## Finding the biaxial strain in the (100) plane that gives HfTi7N8 (P2/m) a chosen volume per atom

The task is to find the biaxial strain in the (100) plane at which HfTi7N8 (P2/m) has a volume per atom of 9.455 Å³, to within 0.010 Å³. The calculations use PBEsol in VASP. Only the following settings are available for runs: -1.5, -1, -0.5 and 0 %.

At −1.5 %, the starting point, the result is 9.389 Å³. Here stretching a crystal usually gives it more volume. With the value so far too low, that places the next run at −1 %, and the result there is 9.454 Å³. Since this is within the tolerance, the search is finished after two runs.